So here's the problem: of 14 crystals that contain magnesium, which one has a formation energy of -2.8371 eV/atom, to within 0.0700 eV/atom? We'll compute the formation energy one candidate at a time, with MACE-MPA-0 in MACE. We can start from what earlier calculations tell us, namely the volume per atom of each candidate:

| candidate | structure | volume per atom (Å³) |
|---|---|---|
| Mg3Ni3P4 | P-43m | 16.58 |
| MgCu4S5 | R3m | 18.98 |
| MgZrN2 | R-3m | 11.67 |
| MgSnO3 | Pca2_1 | 11.30 |
| MgZn2CdSi2O8 | C2/m | 10.58 |
| MgAs2O5 | Cmcm | 12.26 |
| SrMg2Sb2 | P-3m1 | 30.71 |
| Mg6ZnGeSe8 | C2/m | 21.03 |
| MgZn2Te3 | P6_3mc | 31.52 |
| SrMgSO | R3m | 17.69 |
| Mg2Al3GaO8 | C2/m | 9.83 |
| MgCdSn8Se10 | P3m1 | 32.82 |
| Mg3ZnS4 | P-6m2 | 21.06 |
| K2MgO2 | Immm | 18.68 |

Among crystals that contain magnesium, a larger volume per atom has mostly gone with a higher formation energy in earlier results, so we can use the volume per atom as a guide.

We start with Mg3Ni3P4, and its formation energy comes out at -0.4114 eV/atom. The value is above the target, so we move to Mg2Al3GaO8, with its smaller volume per atom of 9.83 Å³. It gives -2.8744 eV/atom. So this crystal is the match, and the search ends after two runs.